The question is at which biaxial strain in the (0001) plane the strain normal to the plane of Ga3Sb2As (P3m1) reaches -0.340 %, within 0.070 %. We answer it with PBEsol calculations in VASP 6.6.1. The settings we can actually compute are -1.5, -0.75, +0.75 and +1.5 %, and no others.

Starting from -0.75 %, we obtain 0.371 %. We are too high at the moment. We know that a crystal that is stretched in a plane usually gets thinner across it. That points to +0.75 %, which gives -0.371 %. That is within the tolerance, so the search stops here.